Search over biaxial strain in its plane for a prescribed film height of ScSbTeSe2 (single layer)

To identify the biaxial strain in its plane giving a film height of 6.64 Å (tolerance 0.01 Å) for ScSbTeSe2 (single layer), we performed PBE calculations in GPAW at several settings. Runs are available at 0, +0.5, +1 and +2 % and at no other settings.

The initial setting of 0 % results in 6.68 Å. Since the first run was made at an extreme setting and the value obtained was too high, the remaining settings all lie on one side. Of these, +1 % is the next, and it gives 6.61 Å.

A linear estimate based on the last two points places the target near +0.57 %. We therefore ran at +0.5 %, the closest setting available, and obtained 6.64 Å. With the target of 6.64 Å now matched within the tolerance, the search ends after three runs.

The runs discussed in this section are tabulated below in order of execution.

| strain (%) | height (Å) |
|---|---|
| 0 | 6.68 |
| 1 | 6.61 |
| 0.5 | 6.64 |